The elastic constant C11 of crystals that contain lanthanum and the search for a target value

The question is which of 15 crystals that contain lanthanum reaches an elastic constant C11 of 269 GPa, to within 10 GPa. Each candidate is calculated in turn using PBEsol in the unnamed plane-wave code. The table below lists the mean nearest-neighbour distance of every candidate, taken from earlier calculations.

| candidate | structure | mean nearest-neighbour distance (Å) |
|---|---|---|
| La3ScO | Pm-3m | 2.7263 |
| LaSc2RuO6 | R3 | 2.0606 |
| LaLuAl2O6 | P-3m1 | 1.9395 |
| La2AlGaNi8 | P-6m2 | 2.4977 |
| La2TiRuO6 | P4/mmm | 2.0890 |
| LaScFeBiO6 | R3 | 2.0706 |
| LaCd2Ru2B | P4/mmm | 2.4515 |
| La2Sb | I4/mmm | 3.2760 |
| La2ZrPbO6 | R-3 | 2.1908 |
| Ca3La3Pb2 | R-3m | 3.4902 |
| La4FeRu3Si4 | I-42m | 2.5936 |
| LaNiBi | half-Heusler | 2.8699 |
| La3YN | Pm-3m | 2.7814 |
| La2ReO5 | P4/n | 2.0854 |
| NaLaTi2O6 | P4/mmm | 2.0754 |

For crystals that contain lanthanum, earlier results show that a larger mean nearest-neighbour distance mostly goes with a lower elastic constant C11, and the choice of candidates followed this trend. We start with LaNiBi, which gives an elastic constant C11 of 181 GPa. Too low, so a crystal with a smaller mean nearest-neighbour distance is tried: LaCd2Ru2B, at 2.4515 Å, which gives 272 GPa. The result matches the target of 269 GPa within the tolerance, so this crystal is the one sought.